### Which pressure gives the target lattice parameter b for W3MoO12 (Pmm2)

I searched for the pressure that gave W3MoO12 (Pmm2) a lattice parameter b of 10.612 Å within 0.010 Å, calculating each setting with PBEsol in VASP. Runs were possible at 0, 4, 8 and 12 GPa and at no other settings.

Starting at 0 GPa, I got 10.645 Å. With the result too high, I used the fact that pressure usually shortens the lattice parameters to pick the side of the next step. 4 GPa gave 10.591 Å. The target of 10.612 Å could not be reached with the available settings. It sat between the results for the adjacent settings 0 GPa and 4 GPa, neither of which was within the tolerance. 4 GPa was the closer one, at 10.591 Å, and linear interpolation suggested about 2.4 GPa.